## Screening crystals that contain aluminium for a target minimum optical phonon frequency

Which of 10 crystals that contain aluminium has a minimum optical phonon frequency of 29 cm⁻¹ within 2 cm⁻¹? Minimum optical phonon frequency is calculated one candidate at a time with PBE+D3(BJ) in CP2K. Below are the mean nearest-neighbour distances of all candidates, as calculated earlier.

| candidate | mean nearest-neighbour distance (Å) |
|---|---|
| Al3InSbAs3 (Ima2) | 2.5153 |
| AlInP2 (P-4m2) | 2.4205 |
| Al3BSbAs3 (Ima2) | 2.2990 |
| Al2SbP (R3m) | 2.4407 |
| Al3Cu (I4/mmm) | 2.7339 |
| Al2SbAs (R3m) | 2.5162 |
| AlInBi2 (P-4m2) | 2.8148 |
| AlInAs2 (P-4m2) | 2.5157 |
| LiAlSe2 (R3m) | 2.3571 |
| InAlN2 (P3m1) | 1.9562 |

Among crystals that contain aluminium, those with a larger mean nearest-neighbour distance have mostly had a lower minimum optical phonon frequency in earlier results, which guides the search.

Starting with Al3InSbAs3: minimum optical phonon frequency 43 cm⁻¹. The value is above the target, so the next candidate has a larger mean nearest-neighbour distance. This is AlInAs2 (2.5157 Å), which gives 70 cm⁻¹. Contrary to the rule of thumb, AlInAs2 moved the result away from the target. Something besides mean nearest-neighbour distance matters here. The search goes on. As the result is too high, AlInBi2 is taken next, its mean nearest-neighbour distance of 2.8148 Å being larger. The calculation gives 28 cm⁻¹. This crystal is the one looked for, and the search ends here.